## Finding the share of As replaced by Bi that gives NiAsP (Pca2_1) a chosen formation energy

The aim is to find the share of As replaced by Bi at which NiAsP (Pca2_1) has a formation energy of −0.1541 eV/atom, within 0.0100 eV/atom. Method: PBEsol in CP2K. Runs are possible only at the following settings: 0, 25, 50, 75 and 100 %.

Starting at 25 % gives −0.2465 eV/atom.

This falls short of the target. To find the direction, a second run is made at 75 %. The result is −0.1149 eV/atom.

A linear estimate from the last two runs puts the target near 60 %. The closest setting, 50 %, gives −0.1760 eV/atom.

Between 50 % and 75 % the result crosses −0.1541 eV/atom, yet neither setting lands within the tolerance. No setting in between is available. The nearest result is −0.1760 eV/atom, from 50 %. Interpolating linearly gives about 59 %.